The aim is to establish, by PBEsol calculations in GPAW 26.7.0, the biaxial strain in the (0001) plane at which the volume per atom of TiSnC2 (R-3m) equals 11.36 Å³ to within 0.03 Å³. Runs are limited to -3.6, -2.4, -1.2 and 0 %, and no intermediate settings are available.

Starting at 0 %, the value obtained is 11.56 Å³. It is known that stretching a crystal usually gives it more volume. As the present value is too high, the next run uses -2.4 %, which returns 11.18 Å³. Drawing a straight line through the two most recent results puts the target near -1.3 %. At -1.2 %, the closest available setting, the result is 11.37 Å³. The result is within tolerance of the target of 11.36 Å³, and the search closes here.